The share of Ca replaced by Sn is sought at which Ca2Ta2O7 (Fd-3m) has a volume per atom of 12.979 Å³ (tolerance 0.040 Å³). Runs are done with PBEsol in CP2K 2026.2. Calculations are restricted to the settings 0, 25, 50, 75 and 100 %.

At 0 %, the first calculation yields 12.769 Å³. With 50 %, the next run gives 13.197 Å³. This follows from the first run, which used the outermost setting and returned a value that was too low, so only one side of the range was left to search.

The last two runs, joined by a straight line, point to roughly 25 %. Run at 25 %: 12.981 Å³. The search ends here, since the result is close enough to the target. Total: three runs.